**GaInSbAs (Pm): reaching a target lattice parameter b by varying the share of As replaced by P**

The question here is at which share of As replaced by P the lattice parameter b of GaInSbAs (Pm) reaches 4.32 Å, within 0.01 Å. Calculations with PBEsol in VASP 6.6.1 answer it. Since the calculations can only be done at 0, 33.3, 66.7 and 100 %, the question really comes down to which of these settings gets closest.

I started at 100 %, which gives 4.23 Å. Starting at an extreme setting has a useful consequence here: the value was too low, so every remaining candidate lies on the same side. The next run used 66.7 % and returned 4.26 Å. A linear estimate from the last two runs suggests 0 %. I ran the nearest available setting, 0 %, and got 4.32 Å. This result is within the tolerance, which ends the search.